Finding the thickness of a film with (110) faces that gives Cu (fcc) a wanted mean nearest-neighbour distance

I ask at which thickness of a film with (110) faces the mean nearest-neighbour distance of Cu (fcc) reaches 2.4315 Å, within 0.0020 Å, and answer it with PBEsol calculations in GPAW 26.7.0. The available settings are limited to 3.8, 5, 6.3 and 7.6 Å. No other settings can be run.

Beginning with 5 Å, I get 2.4595 Å.

That is too high, and one run does not show which way to go, so I make a second run at 3.8 Å. It gives 2.4318 Å. The result falls inside the tolerance, and I stop the search at this point.